**Picking from films with (001) faces the crystal closest to a target ionisation energy**

Question: which of 14 films with (001) faces has an ionisation energy of 5.442 eV, within 0.300 eV? We calculate the ionisation energy with HSE06@PBE in GPAW, one candidate at a time. Structure relaxation was done separately, with r2SCAN.

Earlier calculations give the band gap for each candidate, as follows.

```
candidate    crystal structure    film  band gap (eV)
Ta2O5(001)                C2/c   8.0 Å            4.8
HfO2(001)               P2_1/c  13.1 Å            5.5
CaZnF4(001)             I4_1/a  11.0 Å            7.5
BaO(001)             rock salt  11.0 Å            3.3
GeO2(001)             P4_12_12  10.8 Å            4.1
MgF2(001)               rutile   6.0 Å            8.4
PbSe(001)            rock salt  15.5 Å            1.1
In2O3(001)                C2/m  19.8 Å            2.3
RbF(001)             rock salt  14.4 Å            6.8
NaMgSb(001)             P4/nmm   7.6 Å            1.8
SnO2(001)                 Pbcn  13.1 Å            2.1
AlN(001)             rock salt   8.1 Å            4.4
Li4HN(001)              I4_1/a  12.3 Å            1.9
InI(001)                  Cmcm   9.3 Å            2.3
```

For films with (001) faces, earlier results point one way: a larger band gap mostly comes with a higher ionisation energy. The choice of candidate follows this.

Ta2O5(001) first. Its ionisation energy is 9.489 eV.

Above target. Next is PbSe(001), with a smaller band gap of 1.1 eV. Result: 4.753 eV.

Join the last two results with a straight line and the target falls at a band gap near 1.6 eV. We take NaMgSb(001), with 1.8 eV, and get 3.407 eV.

That is further off, although the band gap of NaMgSb(001) pointed the other way. So the band gap is only a guide. The search continues. Since that is too low, we pick a crystal with a larger band gap, namely BaO(001) at 3.3 eV. It gives 4.233 eV.

The value falls short. A larger band gap should help, so AlN(001), at 4.4 eV. It gives 5.646 eV.

That matches the target of 5.442 eV, so this crystal is the one, found after five runs.